Finding the biaxial strain in the (001) plane at which AlNiF5 (Immm) attains a chosen band gap

Using PBEsol in GPAW 26.7.0, I searched for the biaxial strain in the (001) plane at which the calculated band gap of AlNiF5 (Immm) equals 0.91 eV to within 0.01 eV. Calculations can be carried out only at the following settings: -1.6, -0.8, 0, +0.8 and +1.6 %.

I started the search at −0.8 %, which gave 1.02 eV.

With the result above the target and no direction yet known, I tried −1.6 % next, which gave 1.06 eV.

A linear estimate from the last two runs places the target near +1.40 %. I therefore ran at +1.6 %, the closest setting available, and obtained 0.92 eV.

This lies within the tolerance around the target of 0.91 eV, so I ended the search after three runs.